The pressure at which the volume per atom of CaCN2 (R-3m) reaches 12.72 Å³, within 0.10 Å³, is sought by calculations with PET-OMAD-S in UPET. Runs are possible only at the following settings: 0, 5, 10 and 20 GPa.

The initial calculation is performed at 5 GPa and yields 13.36 Å³. Because pressure lowers the volume per atom, and the value so far is too high, the search was moved to 20 GPa. A value of 11.70 Å³ was found. A linear estimate from the last two runs places the target at about 10.8 GPa. The run is made at 10 GPa, the nearest available setting, and gives 12.69 Å³. At 10 GPa, the value of 12.69 Å³ lies within the tolerance of the target, and the search is ended after three runs.